We look for the biaxial strain in the (11-20) plane at which MnFe3 (R-3m) has an in-plane stress of 3.1 GPa. A result within 0.3 GPa of this counts as a match. All runs use PET-OMat-S in UPET. The settings available to us are limited to -1, -0.5, +0.5 and +1 %, so the search has to stay within these values.

The first run, at −1 %, gives −3.5 GPa. Let us use what we know from physics. The current value is too low, and more stretching needs more tensile stress. That points us toward −0.5 %, and the calculation gives −1.6 GPa. That step helped, but the target is still ahead. We continue in the same direction to +1 %, which gives 3.1 GPa. This is within the tolerance, so we stop. In total the search needed three runs.